### Which of the films with (101) faces meets a target work function

Which of 12 films with (101) faces has a work function of 3.65 eV, within 0.05 eV? The work function is calculated with r2SCAN in the unnamed code, one candidate at a time. Each candidate's mean nearest-neighbour distance is available from earlier work, summarised here:

| candidate | crystal structure | film | mean nearest-neighbour distance (Å) |
|---|---|---|---|
| Zr2Al(101) | I4/mcm | 12.7 Å | 2.82 |
| Cu2Ag3(101) | P4/nmm | 11.2 Å | 2.64 |
| Ti2MoGe2(101) | P4/mbm | 12.3 Å | 2.53 |
| Th2Cu(101) | I4/mcm | 8.9 Å | 2.90 |
| Nb8Au(101) | I4/mmm | 12.7 Å | 2.75 |
| V8Pt(101) | I4/mmm | 8.6 Å | 2.46 |
| TaSn2(101) | I4/mcm | 10.8 Å | 2.81 |
| Zr2Fe(101) | I4/mcm | 6.3 Å | 2.50 |
| In2Ag(101) | I4/mcm | 11.1 Å | 2.88 |
| TaMoN(101) | P4/nmm | 11.4 Å | 2.14 |
| Th4AlGa(101) | – | 9 Å, Ga at the surface | 3.04 |
| W2B(101) | I4/mcm | 5.4 Å | 2.29 |

In earlier results for films with (101) faces, a smaller work function mostly came with a larger mean nearest-neighbour distance, so the mean nearest-neighbour distance serves as a guide.

Candidate one is Th4AlGa(101), and it gives 3.12 eV.

Too low, so the next pick has a smaller mean nearest-neighbour distance. That is Nb8Au(101), at 2.75 Å, and it comes out at 3.62 eV.

After two runs, the answer is Nb8Au(101), whose result of 3.62 eV meets the target of 3.65 eV.